This entry records the search for the strain along [1-100] under uniaxial stress at which the band gap of BN (P6_3/mmc) reaches 4.881 eV, within 0.010 eV. Each run is a G0W0@PBE calculation performed in VASP. The structural parameters on which these values rest were obtained in an earlier relaxation with rev-vdW-DF2. Calculations are available only at the following settings: 0, +1.2, +2.4 and +3.6 %.

The initial setting is 0 %, and the corresponding result is 5.077 eV. At the extreme setting used first, the value was too high. This leaves only the settings on one side to be tried. The run at +2.4 % gives 4.952 eV.

Linear estimation from the two latest results suggests a setting of about +3.8 %. The nearest one available, +3.6 %, returns 4.878 eV. The deviation from the target is within the tolerance, and the search stops here.